Target: a density of 8.00 g/cm³ for NbWTeSe3 (P3m1), with a tolerance of 0.04 g/cm³. We vary the biaxial strain in the (0001) plane and calculate each case with r2SCAN+rVV10 in the unnamed plane-wave code. The available runs are at -3, -1.5, 0, +1.5 and +3 % only.

Starting from 0 %, we obtain 7.83 g/cm³. The value so far is too low. Since stretching a crystal usually lowers its density, the next setting to try is −1.5 %, and it gives 8.02 g/cm³. That lands within the tolerance around the target 8.00 g/cm³, and we stop. Between the runs, a setting of about −1.34 % would hit 8.00 g/cm³ exactly.